### The biaxial strain in the (010) plane required for a target in-plane stress of SrZr2PbO6 (Pmm2)

For SrZr2PbO6 (Pmm2), the biaxial strain in the (010) plane is sought at which the in-plane stress comes to 3.0 GPa within 0.4 GPa. The runs use MACE-MPA-0 in MACE 0.3.16. Calculations are available only at the following settings: -1.6, -0.8, +0.8 and +1.6 %.

A first run is made at +0.8 %. It gives 1.8 GPa.

It is known that more stretching needs more tensile stress. As the value is too low, the search moves to +1.6 % and obtains 3.3 GPa.

The result meets the target of 3.0 GPa within the tolerance, so no further run is needed. The search took two runs.